At which biaxial strain in the (001) plane does the minimum direct gap of NbAlO4 (C2/m) reach 3.964 eV, within 0.004 eV? We answer this with PBE calculations in GPAW. Runs are possible only at -4.5, -3, -1.5 and 0 %.

First run: 0 %, giving 3.874 eV. The search started at an end of the range. That result is too low. The remaining settings all lie on one side. We run −3 % next and obtain 3.918 eV.

That moved toward the target but fell short. At −4.5 %, further on, the result is 3.963 eV. That is close enough to 3.964 eV. No further runs are needed.